Which of 11 crystals of space group I-42m that contain sulfur has a band gap of 1.0 eV, within 0.1 eV? The band gap is calculated with LAK in VASP for one candidate at a time. Prior to the calculations, r2SCAN was used to relax the crystal structures.

Each candidate's mean atomic mass is known beforehand and appears in the table below.

| candidate | mean atomic mass (u) |
|---|---|
| GaIn3S4 | 68 |
| Cu2HgSnS4 | 72 |
| Ag3AsS4 | 66 |
| AlGaAg2S4 | 55 |
| CoCu2SiS4 | 43 |
| GaInAg2S4 | 66 |
| Au3AsS4 | 99 |
| Li2GePbS4 | 53 |
| Na3AsS4 | 34 |
| GaAg2BiS4 | 78 |
| ScGaAg2S4 | 57 |

For crystals of space group I-42m that contain sulfur, earlier results indicate that the band gap is mostly smaller where the mean atomic mass is higher. The search uses this as a guide.

The first candidate is ScGaAg2S4, and its band gap comes out as 1.9 eV.

Since the result is too high, the next candidate has a higher mean atomic mass. This is GaIn3S4, at 68 u, and it gives 0.6 eV.

Too low a result calls for a lower mean atomic mass, and Ag3AsS4, with 66 u, gives 1.1 eV.

Since this is within the tolerance of the target value, this crystal is the one that was looked for, found after three runs.